The pressure at which the lattice parameter c of Si3GeO8 (Fmm2) comes to 12.375 Å, within 0.030 Å, is sought. Calculations were performed with PET-MAD-S 1.6 in UPET 0.3.1. No settings other than 0, 3, 6 and 12 GPa were considered in the calculations.

The search is started at 0 GPa, where 12.993 Å is obtained. The next run used 6 GPa, which gave 12.716 Å. This setting was chosen on the side indicated by physics, since pressure usually shortens the lattice parameters and the preceding value was too high. A linear estimate through the last two results gives about 13.4 GPa. The closest available setting, 12 GPa, is used next and yields 12.392 Å. The target 12.375 Å is thereby reached within the tolerance, and no further runs were made.